Matching a wanted band gap among crystals of three elements

The question is which of 9 crystals of three elements has a band gap of 0.98 eV, within 0.10 eV. The band gap is calculated with LAK in VASP 6.6.1, for one candidate at a time. Before these calculations, the structures were relaxed with PBE. The candidates and their known values of mean atomic mass are shown below.

<table>
<tr><th>candidate</th><th>structure</th><th>mean atomic mass (u)</th></tr>
<tr><td>Si3Ge3N8</td><td>R-3m</td><td>29.59</td></tr>
<tr><td>Mg3ZnS4</td><td>Pm-3m</td><td>33.32</td></tr>
<tr><td>Si4Sn3C</td><td>Pm</td><td>60.06</td></tr>
<tr><td>CoPtSi4</td><td>R-3m</td><td>61.06</td></tr>
<tr><td>Hf5GeN8</td><td>Pm</td><td>76.94</td></tr>
<tr><td>NbW2C3</td><td>Immm</td><td>82.77</td></tr>
<tr><td>MgMnGe</td><td>P4/nmm</td><td>50.62</td></tr>
<tr><td>GaInSb2</td><td>P3m1</td><td>107.02</td></tr>
<tr><td>LaScO3</td><td>P3m1</td><td>46.37</td></tr>
</table>

Earlier work on crystals of three elements gives a rule. A higher mean atomic mass mostly means a smaller band gap. The search follows this rule.

1. Si3Ge3N8 is the first candidate. Its band gap is 2.62 eV.
2. This lies above the target. A crystal with a higher mean atomic mass is tried next: Si4Sn3C, at 60.06 u. The result is 0.35 eV.
3. On a straight line through the last two points, the target lies at a mean atomic mass of about 51.60 u. MgMnGe, with 50.62 u, is nearest among those left. Its result is 0.00 eV.
4. This is further from the target than before, although the rule of thumb said otherwise. The case of MgMnGe shows that the mean atomic mass is not all that counts. The search goes on. To raise the value, a crystal with a lower mean atomic mass is needed. Mg3ZnS4, with 33.32 u, gives 0.93 eV.

This crystal is the one sought. The search took four runs.